Among 16 crystals of three elements, I looked for one with a mean nearest-neighbour distance of 2.4874 Å, give or take 0.0500 Å. Each candidate was calculated separately with PBEsol in Quantum ESPRESSO 7.5. For each candidate, the mean atomic mass is already available:

```
candidate,mean atomic mass (u)
LaOF (half-Heusler),58.0
K4HBr3 (Pm-3m),49.6
Pb3Te2S (P-3m1),151.5
Na2GeO3 (Cmc2_1),27.8
KNa3I4 (Pm-3m),77.0
NbBO4 (I4_1/amd),28.0
SrRuO3 (Imma),47.3
KInO2 (R-3m),46.5
Hf3Nb2O10 (I4/mmm),58.8
Hf2CO (R-3m),96.2
NiPt2Ru (P4/mmm),137.5
YGa3O6 (R3),39.4
Rb4RuS4 (P-43m),63.5
La2AuO4 (I4/mmm),77.0
CsSbO3 (cubic perovskite),60.5
Ti4Co7Ge6 (Im-3m),61.2
```

Among crystals of three elements, the earlier data show mean atomic mass and mean nearest-neighbour distance mostly rising together: a higher mean atomic mass usually means a larger mean nearest-neighbour distance. The choice of candidates follows that. YGa3O6 comes first, at 1.9669 Å. Since the result is below the target, I picked a crystal with a higher mean atomic mass, KNa3I4 with 77.0 u, and got 3.2918 Å. From the last two results, a linear estimate gives a mean atomic mass of about 54.2 u. Of the remaining crystals, LaOF is nearest with 58.0 u. Its result is 2.4667 Å. This crystal fits 2.4874 Å, which means the search is over after three runs.